A crystal with the wanted band gap among crystals that contain gallium

Here is the search for a band gap of 5.271 eV, within 0.100 eV, among 12 crystals that contain gallium. Each candidate was calculated in turn with PBEsol0 in PySCF. These calculations start from structures that had already been relaxed with PBEsol.

For guidance I had the mean atomic mass of all candidates already, as in this table.

| candidate | structure | mean atomic mass (u) |
|---|---|---|
| AlGa3As2P2 | P-4m2 | 56.0 |
| GaAl3N4 | P-43m | 25.8 |
| AlGa3Sb2As2 | P-4m2 | 78.7 |
| GaAlSb2 | P3m1 | 85.1 |
| GaAs | wurtzite | 72.3 |
| GaP | zinc blende | 50.3 |
| GaAlAs2 | P3m1 | 61.6 |
| GaInS2 | Pmn2_1 | 62.2 |
| Al2GaN3 | P-3m1 | 27.6 |
| GaInP2 | P-4m2 | 61.6 |
| Al2GaInSb3As | Pm | 84.8 |
| GaAlP2 | P3m1 | 39.7 |

Among crystals that contain gallium, a higher mean atomic mass has mostly gone with a smaller band gap in earlier results. That steered which candidate I picked next. Starting with GaAs, I got a band gap of 1.792 eV. Since the result was too low, I moved to a crystal with a lower mean atomic mass, GaAl3N4 (25.8 u), and got 5.298 eV. This one fits, and the search ended after two runs.